# Tuning the strain normal to the plane of ZrTiS4 (P-3m1) by biaxial strain in the (0001) plane

Problem: for ZrTiS4 (P-3m1), which biaxial strain in the (0001) plane brings the strain normal to the plane to -0.46 % within 0.10 %? Each trial is an r2SCAN+D3(BJ) calculation in VASP. The search is restricted to -2.4, -1.2, +1.2 and +2.4 %, since no other settings can be run.

A first run at +2.4 % yields -1.12 %. The value is too low. We know that a crystal that is stretched in a plane usually gets thinner across it, so +1.2 % is the setting to try, and it yields -0.52 %. This is within the tolerance, and the search stops here, after two runs.